At which pressure does the maximum zone-centre phonon frequency without LO shift of CrSBr (Pmmn) reach 363.3 cm⁻¹, within 1.0 cm⁻¹? We answer this with rev-vdW-DF2 calculations in VASP 6.6.1. For this question, the workflow performs runs at 0, 2, 4 and 6 GPa and at no intermediate setting.

Starting at 0 GPa, the calculation gives 353.1 cm⁻¹. The first run uses a setting at the end of the available range and gives a value that is too low. Only settings on one side remain, so the next run uses 4 GPa, which gives 371.9 cm⁻¹. From a linear estimate on the last two points, the target lies at about 2.2 GPa. The run at the nearest setting, 2 GPa, gives 363.6 cm⁻¹. The target of 363.3 cm⁻¹ is met within the tolerance, so no further run is needed.